Calculations with PBEsol in GPAW determine the longitudinal speed of sound of 11 crystals of three elements, one at a time, until one comes to 7.11 km/s, within 0.10 km/s. Below is the mean nearest-neighbour distance of each candidate, taken from earlier calculations.

```
candidate     structure  mean nearest-neighbour distance (Å)
NaLiS2             C2/m                               2.3931
Ca4Bi2O          I4/mmm                               2.6880
YPtBi      half-Heusler                               2.8761
AlGaS3              R3c                               2.3842
MgTiS3              R-3                               2.4040
VIrSi      half-Heusler                               2.4674
Ga3InSb4          P-43m                               2.6772
Cd2TeSe           P-4m2                               2.6869
CdHgS2             P3m1                               2.5310
Mg2GeO4           P-3m1                               1.8640
CaMg2P2           P-3m1                               2.6423
```

Among crystals of three elements, a larger mean nearest-neighbour distance has mostly gone with a lower longitudinal speed of sound in earlier results. The search uses this to pick the next candidate. A first calculation for VIrSi yields 5.79 km/s. Since the value is below the target, AlGaS3 is chosen for its smaller mean nearest-neighbour distance of 2.3842 Å. Its result is 6.69 km/s. The result falls short of the target. Mg2GeO4, whose mean nearest-neighbour distance is smaller at 1.8640 Å, follows and gives 7.08 km/s. The search ends with this crystal, which meets the target of 7.11 km/s after three runs.